I wanted to find the pressure at which the lattice parameter b of B3AsPN (Cm) reaches 3.0512 Å, within 0.0030 Å, using PBEsol calculations in VASP 6.6.1. In this setup, runs are possible only at 0, 2.5, 5 and 10 GPa.

Starting point: 0 GPa, result 3.0822 Å. So far the result is too high. It is known that pressure usually shortens the lattice parameters. On that basis I continued with 2.5 GPa, which gave 3.0661 Å. A straight line through the last two runs reaches the target at about 4.8 GPa. The nearest available setting is 5 GPa, which gave 3.0504 Å. The result lies within the tolerance of the target, so no further runs are needed.